Determination of the biaxial strain in the (001) plane at which CuRh2Sn (Heusler) attains a specified minimum optical phonon frequency

At which biaxial strain in the (001) plane does the minimum optical phonon frequency of CuRh2Sn (Heusler) come to 162.7 cm⁻¹, to within 1.0 cm⁻¹? This is answered here by PBEsol calculations using SIESTA. No settings other than 0, +1.2, +2.4 and +3.6 % are available for runs.

Starting at +3.6 %, the calculation yields 141.1 cm⁻¹. The first run was made at an extreme of the available settings, and the value obtained was too low. Only the settings on one side therefore remain, and +2.4 % is taken next. It gives 147.3 cm⁻¹. A straight line through the last two runs reaches the target at about -0.6 %. The nearest available setting, 0 %, gives 164.9 cm⁻¹. Since the target falls between the values obtained at 0 % and +2.4 %, a run is made at +1.2 %, between them, giving 162.1 cm⁻¹. The result agrees with the target, 162.7 cm⁻¹, to within the tolerance. The search is therefore stopped. The exact target, 162.7 cm⁻¹, corresponds to about +0.94 % when the runs are interpolated.